So we have 13 crystals of space group Imm2 that contain phosphorus to pick from. Target Young's modulus: 61.2 GPa, tolerance 7.0 GPa. Calculations are SevenNet-l3i5 in SevenNet, one crystal at a time.

The table below shows the volume per atom for each candidate. We have these from earlier calculations.

```
candidate,volume per atom (Å³)
TaNbP2,16.051
TaNb5As2P4,16.775
Al2Ga2InP5,21.808
Nb2AsP,17.108
AlIn2P2N,19.992
Al2Ga3As2P3,21.818
CuSi2P3,17.842
AlGaInP3,22.651
Al5AsP4,21.271
Ga5AsP4,21.326
AlGa2P3,20.806
In8Sb6AsP,34.405
In3As2P,28.591
```

We look at earlier results for crystals of space group Imm2 that contain phosphorus. Those with a larger volume per atom mostly show a lower Young's modulus. So we choose with that in mind. The first run is TaNbP2, and it gives 254.2 GPa. The value is too high, so we move to a larger volume per atom. We take In3As2P (28.591 Å³) and get 63.9 GPa. That is within the tolerance of the target. So we have found it, after two runs.